Matching a required density among crystals of space group R3m

Goal: a density of 2.50 g/cm³, within 0.20 g/cm³, among 15 crystals of space group R3m. Candidates are run singly with PBE in the unnamed plane-wave code. Mean atomic mass is already known for each candidate:

```
candidate  mean atomic mass (u)
LiSnF3                     36.5
ZrSi7                      36.0
Hf4O7                      75.1
MgGeSb2                    85.1
SbSe5                      86.1
Ge2Se                      74.7
HfSiO4                     45.1
BeN                        11.5
Zr2F                       67.1
GeSnP6                     47.1
GaAsSe3                    76.3
SiB2                       16.6
InRuS3                     62.4
SnAs2                      89.5
In3BiO3                    85.9
```

For crystals of space group R3m, earlier results link a higher mean atomic mass to a higher density in most cases. This trend guides which candidate comes next.

The search starts with Zr2F: density is 4.64 g/cm³. The result is above target. Next is LiSnF3, with a lower mean atomic mass of 36.5 u, giving 4.14 g/cm³. The value is too high. SiB2, whose mean atomic mass is lower at 16.6 u, gives 2.57 g/cm³. That meets the target within the tolerance. This crystal is the one sought, and the search ends here.